**BN (P6_3/mmc): adjusting number of layers to reach a given band gap**

The aim is to find the number of layers at which BN (P6_3/mmc) has a band gap of 4.56 eV to within 0.03 eV, using LDA in FLEUR. All structures were relaxed with r2SCAN+rVV10 before these calculations. Calculations can only be run at the following settings: 1, 2, 3 and 5 layers.

The run at 2 layers comes out at 4.29 eV.

Too low, but a single run gives no direction, so we added a run at 1 layer. It gives 4.57 eV. This is close enough to 4.56 eV, and the search ends after two runs.